Aim: find the biaxial strain in the (001) plane at which the density of CsCdCl3 (cubic perovskite) reaches 3.857 g/cm³, within 0.010 g/cm³. Calculations with SevenNet-0+D3(BJ) in SevenNet answer this. Runs are possible only at 0, +1.5, +3 and +4.5 %.

The search starts at 0 %. The result is 3.968 g/cm³. The value is too high. We know that stretching a crystal usually lowers its density. So we move to +1.5 %. The result is 3.895 g/cm³. The last step went the right way, but not far enough. The next run is at +4.5 %. It gives 3.750 g/cm³. Since the target lies between the results at +1.5 % and +4.5 %, the next run is at +3 %. It gives 3.822 g/cm³. The search ends without a match. The target 3.857 g/cm³ lies between the results for +1.5 % and +3 %. These are neighbouring settings. Both results miss the tolerance. Setting +3 % comes closest, at 3.822 g/cm³. Linear interpolation gives about +2.3 %.